**Finding the biaxial strain in the (0001) plane that sets the volume per atom of CuAu3Sn4 (P-3m1)**

This search looks for the biaxial strain in the (0001) plane at which CuAu3Sn4 (P-3m1) has a volume per atom of 22.02 Å³, within 0.06 Å³. Each run uses AM05 in SIESTA 5.4.2. Runs are available only at -2, -1, 0, +1 and +2 %.

The search starts at 0 %. The result is 21.69 Å³. So far the result is too low. Because stretching a crystal usually gives it more volume, the search moved to +2 %. That run gave 22.30 Å³.

From a straight line through the last two runs, the target lies at about +1.1 %. At +1 %, the nearest setting, the result is 21.99 Å³. This value lies close enough to the target of 22.02 Å³. The search is complete.